The question is at which biaxial strain in the (10-10) plane the mean nearest-neighbour distance of Ge (P6_3/mmc) reaches 2.407 Å, within 0.005 Å. We answer it with Tersoff calculations in LAMMPS. Only -3, -1.5, 0, +1.5 and +3 % are possible settings for a run here.

Starting from 0 %, we obtain 2.449 Å.

So far the result is too high. The physics helps here: stretching a crystal usually moves its atoms apart. Following that, we run -3 % and obtain 2.395 Å.

The runs at -3 % and 0 % enclose the target. A run at -1.5 %, between them, gives 2.422 Å.

Between -3 % and -1.5 %, which are neighbours, the result passes through 2.407 Å. Still, neither run is within the tolerance. We report -3 % as the closest, at 2.395 Å. A straight line between the two points gives about -2.3 % for the target.

The following table puts the runs described above side by side, in the sequence they were made.

| strain (%) | mean nearest-neighbour distance (Å) |
|---|---|
| 0 | 2.449 |
| -3 | 2.395 |
| -1.5 | 2.422 |